Target: longitudinal speed of sound of 4.77 km/s for KH (rock salt), within 0.08 km/s. Setting to vary: share of K replaced by Na. Calculations with r2SCAN+D3(BJ) in GPAW. We can compute at 0, 25, 50, 75 and 100 % and at no other settings.

First run at 50 %: 5.18 km/s. Too high. Probe at 75 % to find the direction. It gives 5.60 km/s. By a straight line through the last two points, the target lies at about 26 %. The run at 25 %, the closest setting available, gives 4.82 km/s. The result is within the tolerance. The search is finished after three runs.